## Searching over the biaxial strain in the (010) plane for a wanted in-plane stress of Zn2CdTe2Se (Cm)

Here we search for the biaxial strain in the (010) plane that gives Zn2CdTe2Se (Cm) an in-plane stress of -1.8 GPa, to within 0.3 GPa. The calculations are done with Stillinger-Weber, using LAMMPS 22 Jul 2025. It helps to know from the start that runs are possible only at -2.4, -1.2, +1.2 and +2.4 % and at no setting in between.

The first run, at -2.4 %, gives -2.6 GPa. The value so far is too low. We know that more stretching needs more tensile stress, so the next setting should lie on the side this points to. We try -1.2 %, which gives -1.2 GPa. The search stops here with no match. A straight line between the results for -2.4 % and -1.2 % reaches -1.8 GPa at about -1.7 %, but those two neighbouring settings are the nearest we can use, and neither result is within the tolerance. The closer one is -1.2 %, at -1.2 GPa.